# Crystals of space group C222: search by formation energy

We search 10 crystals of space group C222 for one with a formation energy of -3.24 eV/atom, within 0.10 eV/atom, and calculate each candidate in turn with PBEsol in Quantum ESPRESSO.

We start from the volume per atom of each candidate, which earlier calculations provide. These values appear in the table below.

```
candidate  volume per atom (Å³)
ZnBe2Cl6                 27.543
TiSi2O6                  15.622
AuPdSn8                  24.121
Zr2TiNbO8                13.186
Cd3HgAs8                 24.847
Ti2MoSi6                 13.558
TiGe2O6                  17.702
HfTa2Si6                 14.737
TiC2O6                   11.353
Sc2TaNbO8                12.986
```

For crystals of space group C222, earlier results link a larger volume per atom to a higher formation energy in most cases, and we pick candidates accordingly. For TiSi2O6, the first candidate, we get -2.92 eV/atom. The result is too high. Next comes Ti2MoSi6, whose volume per atom is smaller at 13.558 Å³, and it yields -0.66 eV/atom. The result for Ti2MoSi6 moves away from the target, against the rule of thumb, so the volume per atom does not decide everything. Since the value is too high, we try Sc2TaNbO8, which has a smaller volume per atom (12.986 Å³). It gives -3.20 eV/atom. This crystal meets the target of -3.24 eV/atom, so the search ends after three runs.